This search fixes the pressure for which AlAs (zinc blende) reaches a lattice parameter a of 5.58 Å, give or take 0.01 Å. Calculations: GFN1-xTB, tblite. We can run the calculations only at 0, 1, 2 and 3 GPa.

First run at 3 GPa: 5.51 Å. The value so far is too low. Since pressure usually shortens the lattice parameters, the next run moves to 2 GPa, which gives 5.53 Å. We fit a straight line to the last two runs, which hits the target near −0.5 GPa. The run at 0 GPa, closest to that, gives 5.58 Å. The value is close enough to 5.58 Å, so the search closes after three runs.

All runs so far appear here in order:

| pressure (GPa) | a (Å) |
|---|---|
| 3 | 5.51 |
| 2 | 5.53 |
| 0 | 5.58 |